The target is a uniaxial stress of 0.4 GPa for CdSnPb2Se4 (R3m), within 0.1 GPa. The setting to vary is strain along [0001] under uniaxial stress. Each run uses r2SCAN in the unnamed code. The settings at which a calculation may be performed are restricted to -1.6, -0.8, +0.8 and +1.6 %.

The first run is at -1.6 %. It gives -0.8 GPa.

So far the result was too low. It is known that more stretching needs more tensile stress. That pointed to +0.8 % as the next setting. The run gave 0.4 GPa. The value is close enough to the target. No further runs are needed.